At which share of Sb replaced by Te does the distance to the site's neighbours of AlGa2InSb4 (Pm) reach 2.8644 Å, within 0.0060 Å? We answer this with SevenNet-l3i5 calculations in SevenNet. The choice is limited to 0, 6.25, 12.5 and 25 %. A run at a setting in between is not possible.

At 6.25 %, the first run gives 2.8411 Å.
This lies below the target. A second run at 12.5 % shows the direction. It gives 2.8436 Å.
This is closer, but still short of the target. The next run is at 25 %, further on. The result is 2.8645 Å.
It is within the tolerance. So three runs were enough to reach the target.
Between the runs, the exact value 2.8644 Å lies at about 24.94 %.

All runs described above are listed here in order.

| share replaced (%) | mean distance to neighbours (Å) |
|---|---|
| 6.25 | 2.8411 |
| 12.5 | 2.8436 |
| 25 | 2.8645 |